### Setting biaxial strain in the (0001) plane to reach a chosen mean nearest-neighbour distance in Zn2Cd2Te3Se (R3m)

This brief records a search for the biaxial strain in the (0001) plane that brings the mean nearest-neighbour distance of Zn2Cd2Te3Se (R3m) to 2.6465 Å, to within 0.0020 Å, using MACE-MPA-0 as implemented in MACE. The runs were restricted to -3.6, -2.4, -1.2 and 0 %, and no other settings can be evaluated.

The first run, at 0 %, gives 2.6684 Å. At this stage the result is too high. It is known that stretching a crystal usually moves its atoms apart. The search therefore moves to -1.2 %, where the value is 2.6583 Å.

From the last two runs, a linear estimate puts the target at approximately -2.6 %. The nearest setting that can be used is -2.4 %, which gives 2.6467 Å. The target is thereby reached within the tolerance, which ends the search after a total of three runs.

Table of all runs, listed in the order of execution:

\begin{tabular}{lr}
\hline
strain (\%) & mean nearest-neighbour distance (Å) \\
\hline
0 & 2.6684 \\
-1.2 & 2.6583 \\
-2.4 & 2.6467 \\
\hline
\end{tabular}